**Exercise: setting the band gap of HfSeS (single layer) by changing the share of Se replaced by Te**

In this exercise, we look for the share of Se replaced by Te at which HfSeS (single layer) has a band gap of 1.17 eV, to within 0.03 eV. The calculations use HSEsol in VASP 6.6.1. All calculations start from structures relaxed beforehand with PBEsol. Keep in mind that runs exist for 0, 33.3, 50, 83.3 and 100 % only.

At 0 %, the first calculation gives 1.53 eV. Our first run sat at the end of the range of settings, and its value came out too high. Only settings on one side remain, so we try 50 % next, which gives 1.08 eV. The linear estimate from the last two runs is about 40 %. Of the available settings, 33.3 % is nearest. It gives 1.16 eV. This is within the tolerance, so the search ends here.